Searching crystals of four elements for a target bulk modulus

We look for a crystal among 9 crystals of four elements with a bulk modulus of 98 GPa. A result within 5 GPa counts. Each candidate is calculated on its own with SevenNet-l3i5 in SevenNet.

Below is the volume per atom of each candidate. These numbers are from earlier calculations.

| candidate | structure | volume per atom (Å³) |
|---|---|---|
| AlIn5Sb2As4 | Pmm2 | 30.7 |
| Al4CoNiPd2 | I4mm | 13.3 |
| Ca2TiRuO6 | P4/mmm | 11.9 |
| MgZnGe2O6 | R3 | 10.2 |
| PdPtSiGe | Pmc2_1 | 16.0 |
| Cd5Te2Se2S | R3m | 31.6 |
| BeCd2Se2S | I-4m2 | 24.2 |
| ZrTi2NbSi8 | Cm | 15.1 |
| Na3Ga2In3N6 | P-6 | 15.0 |

For crystals of four elements, earlier results show that the volume per atom and the bulk modulus mostly move in opposite ways. So a larger volume per atom points to a lower bulk modulus. I chose candidates with this in mind.

Our first candidate is Na3Ga2In3N6, with a calculated bulk modulus of 64 GPa. That value is too low. We move to a smaller volume per atom and take MgZnGe2O6, whose volume per atom is 10.2 Å³. The result is 161 GPa. A straight line through the last two results puts the target at a volume per atom of about 13.3 Å³. Of the crystals left, Al4CoNiPd2 comes closest, at 13.3 Å³. It gives 150 GPa. At this point no candidate is left to try in the expected range. The search rule and the earlier results put the volume per atom of the wanted crystal between 13.3 Å³ and 15.0 Å³. The closest we found was Na3Ga2In3N6, at 64 GPa. The search ends without a crystal that fits.